At which pressure does the change in volume per atom of TaPb2BiO6 (P4/mmm) come to −3.2 %, within 0.2 %? This question is addressed by MACE-MPA-0 calculations performed with MACE. Runs are available exclusively at 2, 4, 6 and 8 GPa, and no intermediate settings were examined.

A first run is performed at 8 GPa and gives −5.6 %.

The starting setting lay at the end of the available range and produced a value that was too low. Only settings on one side are thus admissible, and 4 GPa, tested next, gives −3.1 %.

Agreement with −3.2 % is thus achieved within the tolerance, concluding the search after two runs.